For 15 crystals of space group Cmcm, the question is which one has a band gap of 8.12 eV within 0.30 eV. Runs use HSE06@PBE with GPAW, one crystal at a time. Before these calculations, all structures had been relaxed with PBE.

The mean atomic mass is already known for each candidate:

```
candidate,mean atomic mass (u)
CsYCdSe3,95
SrZrO3,45
KAu2Br3,112
Ag2S,83
Al2SiO5,20
AlF3,21
La2PbO4,78
Si,28
LiClO4,18
MgSO4,20
CsAu2Br3,128
SrSnO3,51
CsYCdTe3,120
CsAu2Cl3,106
CsAu2I3,151
```

Among crystals of space group Cmcm, a higher mean atomic mass has mostly gone with a smaller band gap in earlier results. The choice of the next candidate relies on this, within crystals of space group Cmcm only.

The first candidate is SrZrO3, with a band gap of 5.37 eV.

Below target, so a lower mean atomic mass is needed. LiClO4, at 18 u, gives 7.96 eV.

This matches the target of 8.12 eV within the tolerance, so the crystal is the one looked for.